**Al2PN (P3m1): finding the right strain along [1-100] under uniaxial stress for a target transverse strain**

This search looks for the strain along [1-100] under uniaxial stress that brings the transverse strain of Al2PN (P3m1) to 0.6 % (tolerance 0.1 %). Calculations use PET-OMAD-S in UPET 0.3.1. The available settings are limited to -2.4, -1.2, +1.2 and +2.4 %, and the answer must be sought among these.

At +1.2 % the first run comes out at -0.3 %.

-2.4 % is the next setting to try, since the current value is too low and a crystal that is stretched in one direction usually shrinks across it. It comes out at 0.6 %.

Close enough to 0.6 %, so we're done.